Our target is a change in volume per atom of 1.9 %, with a tolerance of 0.1 %, somewhere among 10 point defects in crystals that contain arsenic. We calculate the candidates one by one with GFN1-xTB in tblite. Earlier calculations give the distance to the site's neighbours of each candidate, listed in the table below.

| candidate | crystal structure | defect | mean distance to neighbours (Å) |
|---|---|---|---|
| AlGaAsP | Pmm2 | Cd-doped, cell of 32 atoms | 2.67 |
| Ga2In2AsP3 | R3m | Si-doped, cell of 32 atoms | 2.30 |
| Al3As2P | I-4m2 | Ge-doped, cell of 30 atoms | 2.58 |
| Al3GaAs3P | R3m | In-doped, cell of 32 atoms | 2.61 |
| Ga3InAs4 | Amm2 | Hg-doped, cell of 32 atoms | 2.63 |
| Al2Ga2InAs5 | R3m | 25% Si | 2.37 |
| AlIn4As3P2 | R3m | 25% Cd | 2.65 |
| Ga3As2P | P3m1 | Zn-doped, cell of 24 atoms | 2.54 |
| AlGaIn2As4 | P3m1 | Zn-doped, cell of 32 atoms | 2.51 |
| Al3In2AsP4 | R3m | Sn-doped, cell of 40 atoms | 2.56 |

In earlier results for point defects in crystals that contain arsenic, the change in volume per atom has mostly been larger where the distance to the site's neighbours is larger, so the distance to the site's neighbours serves as a guide for picking candidates.

1. First up is Sn-doped Al3In2AsP4, with a result of −0.5 %.
2. That is too low, so the next candidate has a larger distance to the site's neighbours: Cd-doped AlGaAsP, with 2.67 Å. It gives 1.9 %.

This is the crystal the search was looking for.